The aim is to find the thickness of a film with (110) faces at which the minimum direct gap of CsCl (CsCl type) reaches 4.493 eV, within 0.004 eV. Calculations with PBE+D3(BJ) in GPAW 26.7.0 are used. Before the calculations, each structure was relaxed with PBEsol. Results can be obtained for 5.7, 11.5, 17.2 and 23 Å, but not for intermediate or other settings.

The run at 11.5 Å comes first and gives 4.461 eV.

Too low, and the direction is not yet known. A probe at 17.2 Å gives 4.496 eV.

This satisfies the target within tolerance, and the search ends.